The search looks for the pressure that brings the density of Ta2C (CdI2 type) to 15.457 g/cm³ within 0.020 g/cm³, using PBEsol calculations in VASP. Runs are possible only at 0, 2.5, 5 and 7.5 GPa.

A first run at 0 GPa yields 15.183 g/cm³. It is known that pressure raises the density. As the value so far is too low, 5 GPa is chosen next and yields 15.452 g/cm³. The tolerance is met, which completes the search after two runs.